Finding the biaxial strain in the (0001) plane that sets the density of Al3SbAs2 (P3m1)

Worked exercise: using PBEsol+D3 in GPAW, determine the biaxial strain in the (0001) plane for which the density of Al3SbAs2 (P3m1) equals 4.18 g/cm³ to within 0.02 g/cm³. The calculations can be carried out only at the following settings: -4.5, -3, -1.5 and 0 %.

Starting at 0 %, the result is 3.97 g/cm³. Our value is too low at this stage. Since stretching a crystal usually lowers its density, the next setting to try is −3 %, and it gives 4.15 g/cm³. Since the last step helped without reaching the target, we carry on to −4.5 % and find 4.24 g/cm³. Between −4.5 % and −3 % there are no further settings, and although their results straddle 4.18 g/cm³, neither is close enough. We report −3 % as the closest, at 4.15 g/cm³. Drawing a straight line between the two results, the target would be met at about −3.5 %.